# Exercise: the biaxial strain in the (11-20) plane that gives LiTaO3 (R3c) a chosen density

Problem: for LiTaO3 (R3c), which biaxial strain in the (11-20) plane brings the density to 7.35 g/cm³ within 0.03 g/cm³? Each trial is a PET-OMAD-S calculation in UPET. Runs are possible only at -2.4, -1.2, 0, +1.2 and +2.4 %.

At 0 %, the first run gives 7.47 g/cm³. With the value too high and given that stretching a crystal usually lowers its density, the search moves to +2.4 %. Result: 7.22 g/cm³.

A straight line through the last two runs reaches the target at about +1.2 %. The nearest available setting is +1.2 %, which gives 7.34 g/cm³. The result meets the target 7.35 g/cm³ within the tolerance, so no further run is needed.